Among 11 crystals of three elements, which one has a maximum zone-centre phonon frequency without LO shift of 326.47 cm⁻¹, within 10.00 cm⁻¹? Calculations with optB88-vdW in CP2K check one candidate at a time.

Each candidate has a known volume per atom from earlier calculations. See the table.

| candidate | structure | volume per atom (Å³) |
|---|---|---|
| Li3NbS4 | P-43m | 26.9 |
| SrHg2As2 | R-3m | 28.4 |
| HfPtS4 | P2/m | 20.8 |
| In5As4P | Imm2 | 29.4 |
| ZrGeN2 | R-3m | 13.3 |
| TaNbC2 | P-6m2 | 11.3 |
| TiTaN2 | P-3m1 | 10.4 |
| AuSnAs | C2 | 26.3 |
| GeSeS | P3m1 | 22.1 |
| GaInS2 | P-6m2 | 24.7 |
| LiAlS2 | R-3m | 16.0 |

Earlier results for crystals of three elements help here. In these, the maximum zone-centre phonon frequency without LO shift is mostly lower when the volume per atom is larger. LiAlS2 is calculated first. Its maximum zone-centre phonon frequency without LO shift is 474.01 cm⁻¹. Too high. Next is HfPtS4, whose volume per atom is larger (20.8 Å³). The result is 340.95 cm⁻¹. The last two results give a straight line. The target lies at a volume per atom of about 21.3 Å³. Of the candidates left, GeSeS is closest (22.1 Å³). It gives 329.32 cm⁻¹. The result meets 326.47 cm⁻¹. This is the crystal we sought, found after three runs.